At what strain along [001] under uniaxial stress does the uniaxial stress of AlGa4InN6 (Cmmm) come to 1.489 GPa, within a tolerance of 0.300 GPa? Calculations with PET-OMat-S in UPET 0.3.1 are used to find out. Calculations for this entry are available only at -1.6, -0.8, +0.8 and +1.6 %.

A first calculation at -0.8 % returns -1.567 GPa. Given that more stretching needs more tensile stress, a result that is too low calls for a move toward +1.6 %. The run there gives 3.031 GPa.

A linear estimate from the last two results puts the target near +0.80 %, so the next run is at +0.8 %, the closest setting available, and gives 1.614 GPa. The value is close enough to the target of 1.489 GPa, which ends the search after three runs.

All runs from the steps above are collected in the table below, kept in the order in which they were done.

```
strain (%)  uniaxial stress (GPa)
-0.8                       -1.567
1.6                         3.031
0.8                         1.614
```